The question is which of 13 crystals of two elements reaches a density of 2.45 g/cm³, to within 0.30 g/cm³. Each candidate is calculated in turn using PBE in the unnamed code.

Each candidate's mean atomic mass is known in advance and is given in the following table.

| candidate | structure | mean atomic mass (u) |
|---|---|---|
| NaF | Fdd2 | 21 |
| YbBi | P4mm | 191 |
| Li2Sb3 | P-3m1 | 76 |
| W3N2 | P-62m | 116 |
| Nb3C | Cu3Au type | 73 |
| GdO | Imm2 | 87 |
| As3O2 | Cmmm | 51 |
| CrO2 | Pnma | 28 |
| PtSb4 | Im-3m | 136 |
| Cs3Hf | Cu3Au type | 144 |
| Cs3Ru | Cu3Au type | 125 |
| Mg13Cu3 | Cm | 32 |
| Ge2Se3 | R-3m | 76 |

Among crystals of two elements, a higher mean atomic mass has mostly come with a higher density in earlier results. The search used this to decide which candidate to try. For the first candidate, Cs3Ru, the result is 4.58 g/cm³. Too high, so a crystal with a lower mean atomic mass is tried: Li2Sb3, at 76 u, which gives 5.38 g/cm³. Against the rule of thumb, Li2Sb3 gives a result further from the target. The mean atomic mass alone therefore does not decide the outcome, and the search goes on. Since the value is too high, the next candidate is CrO2, with a lower mean atomic mass of 28 u. Its result is 4.38 g/cm³. Because this is too high, we move to a lower mean atomic mass and calculate NaF, whose mean atomic mass is 21 u. This gives 2.32 g/cm³. This crystal is therefore the one the search was looking for.